This experiment determines, with HSE06@PBE in GPAW, the strain along [010] under uniaxial stress at which InBrO (Pmmn) has a minimum direct gap within 0.01 eV of 3.01 eV. Structural relaxation preceded these calculations and was done with PBE+D3(BJ). Only the settings 0, +1.5, +3 and +4.5 % are available for the calculations.

Run 1, at 0 %, gives 3.27 eV. The first run used an end setting of the range and its result was too high, so only settings on one side remain. The next is +3 %, which gives 3.09 eV. A straight line through the last two runs reaches the target at about +4.3 %. The nearest available setting is +4.5 %, which gives 3.01 eV. The value is within the tolerance, which ends the search after three runs.

The table below records every run in the sequence in which it was made.

| strain (%) | minimum direct gap (eV) |
|---|---|
| 0 | 3.27 |
| 3 | 3.09 |
| 4.5 | 3.01 |